At which thickness of a film with (001) faces does the mean nearest-neighbour distance of PbCO3 (Pnma) come to 1.526 Å, within 0.001 Å? PBE calculations in VASP were used to find out. No runs could be made outside the settings 4.3, 8.6, 12.8 and 17.1 Å.

A first calculation at 12.8 Å returned 1.550 Å. Too high. A further run at 4.3 Å was made to establish the direction and returned 1.526 Å. That value lay within the tolerance, and the search was closed.